Tuning the uniaxial stress of SiO2 (P6_422) by strain along [1-100] under uniaxial stress

To find the strain along [1-100] under uniaxial stress at which SiO2 (P6_422) had a uniaxial stress of −0.85 GPa, within 0.20 GPa, a series of BKS calculations was run in LAMMPS. Only the settings -1.5, -0.75, +0.75 and +1.5 % were available for the runs.

The first value obtained, at +0.75 %, was 1.02 GPa. At this stage the result was too high. It is known that more stretching needs more tensile stress, so the search moved to −1.5 %. There the value was −1.96 GPa. A linear estimate from the last two runs put the target at about −0.66 %, so the next run was made at the nearest available setting, −0.75 %. It gave −0.99 GPa. The search was therefore finished, having reached −0.85 GPa within the tolerance.